The minimum direct gap of Cu2SiS3 (Cmc2_1) is to be brought to 2.785 eV, within 0.006 eV, by a suitable choice of strain along [100] under uniaxial stress. The calculations use HSE06 in the unnamed plane-wave code. Calculations can be run only at the settings -2, -1, 0, +1 and +2 %, so the answer has to be taken from among these values.

The search starts at 0 %, with a result of 2.735 eV. The value is too low, but one run alone does not show the direction. A run at +2 % follows and gives 2.789 eV. The target, 2.785 eV, is reached within the tolerance, so the search ends.